Which strain along [100] under uniaxial stress gives GaInO3 (Cmc2_1) a band gap of 1.44 eV, within 0.01 eV? Calculations with LDA, carried out in CP2K, settle this. The atomic positions and cell shapes had been optimised with r2SCAN+D3(BJ) in advance. Runs can be carried out at -1.5, -0.75, 0, +0.75 and +1.5 %, and at no other setting.

The first setting tried is 0 %. It gives 1.49 eV. Since the value is too high and one run gives no trend, a further run follows at +1.5 %. It gives 1.39 eV. Drawing a straight line through the two latest points places the target near +0.75 %. The run is made at +0.75 %, the nearest available setting, and gives 1.44 eV. This meets the target of 1.44 eV within the tolerance. Three runs were needed in total.

All runs discussed so far are collected in the following table, in the order of their execution.

\begin{tabular}{lr}
\hline
strain (\%) & band gap (eV) \\
\hline
0 & 1.49 \\
1.5 & 1.39 \\
0.75 & 1.44 \\
\hline
\end{tabular}